We want to find the biaxial strain in the (111) plane at which PbSe (rock salt) has a strain normal to the plane of -0.54 %, allowing a tolerance of 0.10 %. The calculations use PBEsol in VASP 6.6.1. We were able to run the calculations at -1, -0.5, +0.5 and +1 %, and at no other settings.

Starting at -1 %, we obtain 1.09 %.

Because a crystal that is stretched in a plane usually gets thinner across it, a result that is too high tells us which side of the range to try next. We therefore choose +0.5 % and obtain -0.54 %.

This is within the tolerance, and the search ends with two runs in total.